Search of crystals that contain aluminium for a crystal of given maximum zone-centre phonon frequency without LO shift

This brief looks among 17 crystals that contain aluminium for one with a maximum zone-centre phonon frequency without LO shift of 720.92 cm⁻¹, with a tolerance of 20.00 cm⁻¹. Runs use PET-OMAD-S in UPET, one candidate at a time. For each candidate, the mean nearest-neighbour distance is already known from earlier calculations:

```
candidate     structure  mean nearest-neighbour distance (Å)
AlIn3Sb4          P-4m2                               2.7654
TiAlW2           P4/mmm                               2.6828
Al2In3P4N           R3m                               2.3089
Hf2Be2AlSb        P-6m2                               2.4757
AlGa4SbN6          P3m1                               1.9546
Al3Ga2Sb4As         R3m                               2.5935
ZnAlRe2Mo2           Cm                               2.6240
SrAl2Ga2           Imm2                               2.7236
NbAlO4            P-4m2                               1.8981
AlGaIn6As8           Pm                               2.5676
Al3Rh        Cu3Au type                               2.7198
Al2CuPt            P2/m                               2.6075
AlGa2As2P         I-4m2                               2.4116
Al2Mo          I4_1/amd                               2.6073
Al3GaInAs5         Imm2                               2.4787
TiAlWMo           F-43m                               2.7075
Al4SbAs2P            Pm                               2.4453
```

For crystals that contain aluminium, earlier results show mean nearest-neighbour distance and maximum zone-centre phonon frequency without LO shift mostly moving in opposite directions: a larger mean nearest-neighbour distance usually means a lower maximum zone-centre phonon frequency without LO shift. I pick candidates accordingly. My first run is for TiAlW2. The maximum zone-centre phonon frequency without LO shift is 358.14 cm⁻¹. Since the value falls short, I move to a smaller mean nearest-neighbour distance and choose AlGa4SbN6 (1.9546 Å). The result is 729.64 cm⁻¹. That puts it within the tolerance of the target, so this is the crystal sought, found after two runs.